**Selecting one of the crystals of space group P2/m by its density of states near the Fermi level**

Which of the 8 crystals of space group P2/m has a density of states near the Fermi level within 0.02 states/eV per atom of 0.33 states/eV per atom? I calculated the candidates in turn with LDA, using Elk 10.4.9. The crystal structures had been relaxed with PBEsol before these calculations. The candidates and their known mean atomic masses are as follows.

| candidate | mean atomic mass (u) |
|---|---|
| NbWMo2 | 117 |
| TaNbMo2 | 116 |
| AlSbP2I2 | 77 |
| WMo3 | 118 |
| AlSbP2Cl2 | 47 |
| ZrNbMo2N4 | 54 |
| TiNbMo2 | 83 |
| PtSnTe2S2 | 106 |

Among crystals of space group P2/m, a higher mean atomic mass has generally gone together with a higher density of states near the Fermi level in earlier results. The selection here is guided accordingly. For the first candidate, TaNbMo2, the density of states near the Fermi level comes out as 0.63 states/eV per atom. The value is too high. Moving to a lower mean atomic mass, the next candidate was TiNbMo2, with 83 u, and it gave 1.14 states/eV per atom. Contrary to the expected trend, TiNbMo2 took the result further from the target. The mean atomic mass alone does not decide the outcome. Since the result is above the target, I chose a crystal with a lower mean atomic mass, namely AlSbP2Cl2 (47 u), which gave 0.24 states/eV per atom. Draw a straight line through the last two points. It reaches the target at a mean atomic mass of roughly 51 u. ZrNbMo2N4, at 54 u, is the closest match left. It gives 0.32 states/eV per atom. This crystal is therefore the one that was sought.